Selecting a candidate by transverse speed of sound from crystals of three elements

Using SevenNet 0.13.0 with SevenNet-l3i5, 9 crystals of three elements are screened one at a time for a transverse speed of sound of 2.78 km/s, within 0.10 km/s.

Below are the candidates with their mean nearest-neighbour distance, obtained in earlier calculations.

```
candidate            mean nearest-neighbour distance (Å)
TiMo3N4 (P2/m)                                    2.1649
Mg4Ga2O7 (P6_3/mmc)                               1.9768
NbAlO4 (Cmmm)                                     1.9554
WMoN2 (Pmm2)                                      2.1947
GaInSb2 (R3m)                                     2.7505
TaV3B4 (P-1)                                      2.0268
W3PN2 (P-62c)                                     2.2593
MnCu3O4 (Fmmm)                                    1.9782
Cs2ReCl6 (Fm-3m)                                  2.6908
```

Earlier results for crystals of three elements show that those with a larger mean nearest-neighbour distance mostly have a lower transverse speed of sound. This guides the choice of candidates. The first candidate is Cs2ReCl6, and its transverse speed of sound comes out as 0.95 km/s. That is too low, so a crystal with a smaller mean nearest-neighbour distance is next: W3PN2, with a mean nearest-neighbour distance of 2.2593 Å. It gives 2.84 km/s. Since this crystal fits, the search stops after two runs.